PET-OMat-S calculations in UPET are used to identify, among 13 crystals that contain cobalt, a crystal whose maximum zone-centre phonon frequency without LO shift equals 195.27 cm⁻¹ within 20.00 cm⁻¹. One candidate is calculated at a time.

The candidates are listed below together with their known mean atomic masses.

| candidate | structure | mean atomic mass (u) |
|---|---|---|
| VCoO4 | Cmmm | 28.98 |
| Al7Co | P-6m2 | 30.98 |
| La2AlCoO6 | P4/mmm | 45.97 |
| FeCoNi2 | I-4m2 | 58.04 |
| Co6Pd | P-3m1 | 65.72 |
| GaCoCuAs | Pmn2_1 | 66.78 |
| CoAgPdSn | Pm | 97.98 |
| Ti2Co | antifluorite | 51.56 |
| Co3Rh | Cu3Au type | 69.93 |
| Al8Co3Ni4Rh | P4/mmm | 45.65 |
| Fe2Co2Ni3Pd | Pmm2 | 64.01 |
| TiAl2CoPt2 | Amm2 | 91.82 |
| Fe3Co2Ni | P-3m1 | 57.35 |

The choice of candidates is guided by earlier results for crystals that contain cobalt, in which those with a higher mean atomic mass mostly show a lower maximum zone-centre phonon frequency without LO shift.

A value of 653.60 cm⁻¹ is obtained for La2AlCoO6, the first candidate.

The value exceeds the target, so a candidate with a higher mean atomic mass is chosen. For TiAl2CoPt2 (91.82 u), 351.96 cm⁻¹ is obtained.

The result lies above the target, and the next candidate is therefore CoAgPdSn, whose mean atomic mass is higher at 97.98 u. A value of 198.95 cm⁻¹ is obtained.

The target of 195.27 cm⁻¹ is thus met by this crystal, and no further candidates were examined.